This section searches 12 crystals that contain germanium for one with a bulk modulus of 177.79 GPa. A deviation of 6.00 GPa is allowed. Each candidate is calculated separately with PET-MAD-S 1.6 in UPET. Earlier calculations give the volume per atom for every candidate. We collect them in the following table.

| candidate | structure | volume per atom (Å³) |
|---|---|---|
| LaSiGe | P2/c | 22.50 |
| Si5Ge8Pb3 | Pmm2 | 24.99 |
| Ge2SnTe2Se | P3m1 | 28.28 |
| TiSi2Ge4Sn | P222_1 | 24.08 |
| Mo4Ge3Sn | R3m | 17.79 |
| TiSi2Ge3N8 | Pm | 11.89 |
| MgGeO3 | R-3 | 9.71 |
| TaNbW6Si6Ge2 | Fmm2 | 15.02 |
| Si5Ge3SnC3 | Pm | 16.36 |
| PtGe4 | Ccce | 17.83 |
| Ba3GeSe4 | Pm-3m | 33.67 |
| GeSe | R3m | 23.57 |

Earlier results for crystals that contain germanium show a trend. Those with a larger volume per atom mostly have a lower bulk modulus. We use this to guide the choice.

For the first run, I chose Ba3GeSe4. Its calculated bulk modulus is 43.53 GPa.

The value lies below the target. A crystal with a smaller volume per atom is therefore next. This is PtGe4, at 17.83 Å³. The result is 92.20 GPa.

This is too low. The next choice is MgGeO3, which has a smaller volume per atom of 9.71 Å³. Its result is 181.24 GPa.

The target of 177.79 GPa is met within the tolerance. The search over crystals took three runs.